We want to find the biaxial strain in the (010) plane at which Sn4TeSe3 (Cmmm) has a density of 6.27 g/cm³, within 0.03 g/cm³. The runs are done with r2SCAN, using VASP. The calculations are limited to a fixed set of settings, namely -2.4, -1.2, 0, +1.2 and +2.4 %, and no values in between are available.

We begin at -2.4 % and obtain 6.40 g/cm³. The value so far is too high. Since stretching a crystal usually lowers its density, the next setting should lie on the side this indicates, and so we take 0 %, which gives 6.12 g/cm³. A linear estimate from the last two runs puts the target at roughly -1.3 %. The nearest setting is -1.2 %, which gives 6.26 g/cm³. This is within the tolerance, and the search is complete after three runs.